## Crystal selection by bulk modulus among crystals that contain tellurium

Among 9 crystals that contain tellurium, a crystal with a bulk modulus of 40.25 GPa (tolerance 0.70 GPa) is sought. Each candidate is calculated separately with PET-OMat-S+D3(BJ) in UPET.

Table: formation energy of each candidate, taken from earlier calculations.

```
candidate      structure  formation energy (eV/atom)
W3MoTeSe4S3           Pm                     -0.6662
In4Cu4Te3SeS4         P1                     -0.3484
GeSnSb4Te8            Cm                     -0.1492
HgZnTe2              R3m                     -0.2146
Zn6TeS5               C2                     -0.7658
W2TeSe3           P2_1/m                     -0.4221
Cd4TeSe2S          P-42m                     -0.5184
Cd8Te7Se            Pmm2                     -0.3733
Zn3HgTe4            P3m1                     -0.2930
```

In earlier results for crystals that contain tellurium, crystals with a higher formation energy mostly had a lower bulk modulus, and this is used to direct the search.

1. For Zn3HgTe4, the first crystal calculated, the bulk modulus comes out as 45.23 GPa.
2. The value is too high. HgZnTe2, with its higher formation energy of -0.2146 eV/atom, is calculated next and yields 42.56 GPa.
3. To lower the result, GeSnSb4Te8 is chosen, whose formation energy is higher (-0.1492 eV/atom). Its value is 40.40 GPa.

This crystal meets the criterion, which concludes the search.